## Matching a required maximum zone-centre phonon frequency without LO shift among crystals that contain strontium

Task: find which of 12 crystals that contain strontium has a maximum zone-centre phonon frequency without LO shift of 794.1 cm⁻¹, within 20.0 cm⁻¹. Maximum zone-centre phonon frequency without LO shift is calculated one candidate at a time with SevenNet-0 in SevenNet. Earlier calculations give the volume per atom for each candidate:

```
candidate	structure	volume per atom (Å³)
Sr2HfRuO6	I4/m	13.2
SrMoSnO6	P312	15.0
Sr2ScNbO6	P4/mmm	13.8
SrTiAl2O6	I-42m	10.2
BaSr3O4	Pm-3m	18.9
SrSn3Te4	Pm-3m	35.3
Sr2TaFeO6	P4/mmm	13.1
Sr4GeSnO8	C2/m	14.4
SrNbAl2O6	R32	10.5
Sr2CuAsO6	Fm-3m	11.8
Sr2ZrRuO6	C2/m	13.5
Sr2HfTiO6	P4mm	13.3
```

Among crystals that contain strontium, a larger volume per atom has mostly gone with a lower maximum zone-centre phonon frequency without LO shift in earlier results. The search uses this to choose candidates. The first candidate is Sr2TaFeO6, with a maximum zone-centre phonon frequency without LO shift of 712.2 cm⁻¹. The value is too low. SrNbAl2O6, whose volume per atom is smaller at 10.5 Å³, gives 804.6 cm⁻¹. With this result inside the tolerance, this crystal is the answer. The search ends.